Task: find the pressure that gave ZrO2 (P4_2/nmc) a lattice parameter c of 5.10 Å, to within 0.01 Å. The calculations were done with PBEsol in the unnamed code. The available settings were 0, 1.5, 3 and 6 GPa, and no calculations were made between or beyond them.

At 0 GPa, the first calculation gave 5.18 Å. The result so far was too high. Since pressure usually shortens the lattice parameters, the next run used 3 GPa, which gave 5.14 Å. Treating the last two results as lying on a straight line gave an estimate of about 6.0 GPa, so the next run was made at 6 GPa, yielding 5.10 Å. This fell within the tolerance, so the search was complete after three runs.